**In search of the right biaxial strain in the (0001) plane: the density of SnSe2 (CdI2 type)**

At which biaxial strain in the (0001) plane does the density of SnSe2 (CdI2 type) come to 6.26 g/cm³, within 0.01 g/cm³? I tried to answer this with LDA+SOC calculations in VASP 6.6.1. Only the following settings could be computed: -2, -1, 0, +1 and +2 %.

My first run, at 0 %, gives 6.21 g/cm³. So far the value was too low. It is well established that stretching a crystal usually lowers its density, so the next setting to try was -2 %, and it gave 6.31 g/cm³.

A straight line through the last two runs reaches the target at about -1.0 %. The nearest setting available is -1 %, and it gives 6.26 g/cm³. This falls within the tolerance, and I stopped there.